Which of 11 crystals that contain arsenic has a mean nearest-neighbour distance of 2.52 Å, within 0.02 Å? The mean nearest-neighbour distance is calculated with PBE in CP2K, one candidate at a time.

Candidates with their known mean atomic mass:

```json
[
  {"candidate": "AlIn2AsP2", "structure": "I-4m2", "mean atomic mass (u)": 65.6},
  {"candidate": "Al2GaAs3", "structure": "Imm2", "mean atomic mass (u)": 58.1},
  {"candidate": "AlGa3Bi2As2", "structure": "Cm", "mean atomic mass (u)": 100.5},
  {"candidate": "AlIn3Sb2As2", "structure": "Cmm2", "mean atomic mass (u)": 95.6},
  {"candidate": "CuAuAs", "structure": "P4/nmm", "mean atomic mass (u)": 111.8},
  {"candidate": "Cd2SiGeAs4", "structure": "I-4", "mean atomic mass (u)": 78.2},
  {"candidate": "AlIn2AsN2", "structure": "P3m1", "mean atomic mass (u)": 59.9},
  {"candidate": "NaSn2As2", "structure": "C2/m", "mean atomic mass (u)": 82.1},
  {"candidate": "BaIn2As2", "structure": "P6_3/mmc", "mean atomic mass (u)": 103.4},
  {"candidate": "In4AsP3", "structure": "P3m1", "mean atomic mass (u)": 78.4},
  {"candidate": "Al2GaAs2P", "structure": "I-4m2", "mean atomic mass (u)": 50.8}
]
```

In earlier results for crystals that contain arsenic, mean atomic masses and mean nearest-neighbour distances mostly rise together, a higher mean atomic mass going with a larger mean nearest-neighbour distance. This guides the choice.

For AlIn2AsN2, tried first, the mean nearest-neighbour distance comes out at 2.15 Å. Below the target, so a higher mean atomic mass is needed: AlGa3Bi2As2, at 100.5 u, gives 2.57 Å. The last two results, joined by a straight line, point to a mean atomic mass near 95.7 u. AlIn3Sb2As2, at 95.6 u, comes nearest and gives 2.65 Å. Against the rule of thumb, AlIn3Sb2As2 lands further from the target. Mean atomic mass alone does not decide, and the search goes on. To come down, the search turns to a lower mean atomic mass: NaSn2As2 (mean atomic mass 82.1 u) yields 2.82 Å. The result for NaSn2As2 moved away from the target, against the rule of thumb, so mean atomic mass is not all that counts. The search continues. To come down, the search turns to a lower mean atomic mass: AlIn2AsP2 (mean atomic mass 65.6 u) yields 2.52 Å. This crystal is therefore the answer, found after five runs.